The search covered 15 crystals of space group I-4m2, and the aim was a maximum zone-centre phonon frequency without LO shift of 315.70 cm⁻¹, within 30.00 cm⁻¹. The maximum zone-centre phonon frequency without LO shift was obtained for each candidate in turn with PBE in the unnamed plane-wave code.

Values of the mean nearest-neighbour distance, known for each candidate from earlier work, are given in the table below.

| candidate | mean nearest-neighbour distance (Å) |
|---|---|
| KInF4 | 2.14 |
| NaGaF4 | 1.94 |
| Si4Ge5Sn | 2.46 |
| Tl5BiSb4 | 2.95 |
| LuNbSiGeO8 | 1.78 |
| AlGa4N5 | 1.95 |
| HfSi2GeO8 | 1.71 |
| GaIn4Bi5 | 2.92 |
| AlGa4P5 | 2.38 |
| GeBiSbS4 | 2.76 |
| Si2Ge3Sn | 2.48 |
| In5BiSb4 | 2.89 |
| TiWO4 | 1.97 |
| RbMg2AsSe | 2.70 |
| Ti2Mo2CN | 2.03 |

Previous results had indicated that, among crystals of space group I-4m2, a larger mean nearest-neighbour distance usually meant a lower maximum zone-centre phonon frequency without LO shift, and candidates were chosen with this in view.

Starting with Ti2Mo2CN, the calculation gave 733.90 cm⁻¹.

The result exceeded the target, and a candidate with a larger mean nearest-neighbour distance was chosen, RbMg2AsSe at 2.70 Å. This gave 308.65 cm⁻¹.

With this, the crystal in question had been found, and the search concluded.